The question is which of 9 crystals of space group P2_1/m has a band gap of 4.944 eV, within 0.090 eV. We calculate the band gap for one candidate at a time, with HSE03 in VASP. The crystal structures had been relaxed with PBEsol before these calculations. Each candidate is listed below with its mean atomic mass, which is known in advance.

```
candidate  mean atomic mass (u)
Si2GeSb4                   88.0
TaNbO5                     50.6
CsKPbO3                    71.2
BaTiAl2O6                  33.5
HfTiO4                     48.4
BaZrAl2O6                  37.9
GeSnO4                     42.6
BaHfAl2O6                  46.6
Si2GeN4                    26.4
```

Earlier results for crystals of space group P2_1/m show that those with a higher mean atomic mass mostly have a smaller band gap. This guides the choice of the next candidate.

Run 1: BaZrAl2O6, which gives 3.490 eV. We are below the target and go to a lower mean atomic mass: the calculation for Si2GeN4, with a mean atomic mass of 26.4 u, yields 5.003 eV. That meets the target of 4.944 eV, so the search stops with this crystal.